# The pressure that gives SnPbSeS (R3m) a chosen volume per atom

For SnPbSeS (R3m), the aim is to locate the pressure at which the volume per atom equals 26.808 Å³ within 0.070 Å³. The runs below were done with PBE in VASP. Calculations for this entry are available only at 0, 1, 2 and 3 GPa.

The first run, at 0 GPa, gives 27.286 Å³. The value so far is too high, and since pressure lowers the volume per atom, the next setting to try is 2 GPa, which gives 26.327 Å³. A straight line through the last two runs reaches the target at about 1.0 GPa. The nearest available setting is 1 GPa, which gives 26.780 Å³. The value is close enough to the target of 26.808 Å³, which ends the search after three runs.

For reference, every run mentioned so far appears below, in the sequence in which it was performed.

```
pressure (GPa)	volume per atom (Å³)
0	27.286
2	26.327
1	26.780
```